# Step by step: reaching a chosen mean nearest-neighbour distance in Si3Ge2 (R3m) by changing the shear strain between [11-20] and [0001]

We want to find the shear strain between [11-20] and [0001] at which Si3Ge2 (R3m) has a mean nearest-neighbour distance of 2.397 Å, allowing 0.001 Å either way. Each run is a calculation with PBE in VASP. Runs are available at 0, +1.2, +2.4 and +3.6 % and at no other settings.

To begin, we try 0 %. The result is 2.404 Å.

The value from the first run, made at the end of the range, is too high. The remaining settings all lie on one side, so +1.2 % comes next. It yields 2.400 Å.

A straight line through the last two runs reaches the target at about +2.1 %. The nearest available setting is +2.4 %, which gives 2.397 Å.

With 2.397 Å at +2.4 %, the target is met, and the search is done after three runs.

The runs described so far are summarised below, in the order in which they were done.

| strain (%) | mean nearest-neighbour distance (Å) |
|---|---|
| 0 | 2.404 |
| 1.2 | 2.400 |
| 2.4 | 2.397 |